## Picking one crystal from crystals that contain manganese by its band gap

The question is which of 8 crystals that contain manganese reaches a band gap of 1.563 eV, within 0.100 eV. Candidates are calculated one after another using LDA+U in VASP 6.6.1. Geometries come from an earlier relaxation with PBE. Each candidate is listed with its mean atomic mass, which is already known.

```
candidate	structure	mean atomic mass (u)
MnFeS2O8	Amm2	25.24
MnCd4Te5	Imm2	114.26
MnSO4	Cmcm	25.17
Na2MgMn3O8	R-3m	25.94
MnFeS2O8	C2/m	25.24
Li2MgMn3O8	R-3m	23.64
MgMn3Cu2O8	R-3m	31.73
Nd2MnO4	I4/mmm	58.20
```

In crystals that contain manganese, mean atomic mass is a useful guide, since earlier results mostly pair a higher mean atomic mass with a smaller band gap.

The first candidate is Nd2MnO4. Its band gap comes out as 0.000 eV. To raise the result, the next crystal has a lower mean atomic mass: Na2MgMn3O8, at 25.94 u. Its calculation gives 1.160 eV. That is below the target, so the next candidate should have a lower mean atomic mass: Li2MgMn3O8, whose mean atomic mass is 23.64 u. It gives 1.497 eV. Done. Li2MgMn3O8 gives 1.497 eV, within range of 1.563 eV, after three runs.